We want the minimum direct gap of LiF (rock salt) at 10.0 eV, within 0.1 eV. Calculations with LDA in FLEUR tell us which pressure achieves this. PBEsol supplies the relaxed structures on which these calculations rest. We treat the settings as a discrete list: 0, 5, 10, 15 and 20 GPa. A run at any value outside this list is not possible.

Our first setting is 0 GPa. It gives 9.0 eV. Our first choice is the setting at one end of the range, and the result is too low. Only one side is left to search. We continue with 10 GPa, which gives 10.0 eV. We are now within the tolerance, so no further run is needed. The search takes two runs in total.